### Pressure required for a given density of Sr2TiO4 (I4/mmm)

The pressure is sought at which Sr2TiO4 (I4/mmm) has a density of 5.142 g/cm³, with a tolerance of 0.010 g/cm³. Calculations with PBEsol in VASP decide the question. Only the settings 0, 2, 4, 6 and 8 GPa can be computed.

A first calculation at 0 GPa returns 5.069 g/cm³. It is known that pressure raises the density. With the present value too low, the next run uses 2 GPa and gives 5.140 g/cm³. The result lies within the tolerance, so the search ends here.